Question: which of these 10 crystals that contain lithium reaches a maximum zone-centre phonon frequency without LO shift of 674.5 cm⁻¹, within 20.0 cm⁻¹? I answer it by calculating candidates one by one with AM05 in SIESTA.

I start from the mean nearest-neighbour distances found in earlier calculations, listed here for each candidate.

```
candidate              mean nearest-neighbour distance (Å)
LiPtSi (half-Heusler)                                2.467
Li3LaBiP (P3m1)                                      2.727
LiMg (CsCl type)                                     2.963
Li2HgBi (F-43m)                                      3.055
LiAl5S8 (F-43m)                                      2.327
LiZnAs (half-Heusler)                                2.568
Li3N (P6/mmm)                                        2.036
Li2Se3C (P6_3/mcm)                                   2.180
LiCdAg6 (P4/mmm)                                     2.841
NaLiSc2Te4 (P4/mmm)                                  2.904
```

I choose using a trend from earlier results for crystals that contain lithium: where the mean nearest-neighbour distance is larger, the maximum zone-centre phonon frequency without LO shift is mostly lower.

I start with LiPtSi, whose maximum zone-centre phonon frequency without LO shift comes out as 435.4 cm⁻¹. The result is below the target. Next I try Li3N, whose mean nearest-neighbour distance is smaller (2.036 Å), and obtain 687.0 cm⁻¹. The result is within the tolerance, so this is the crystal I wanted.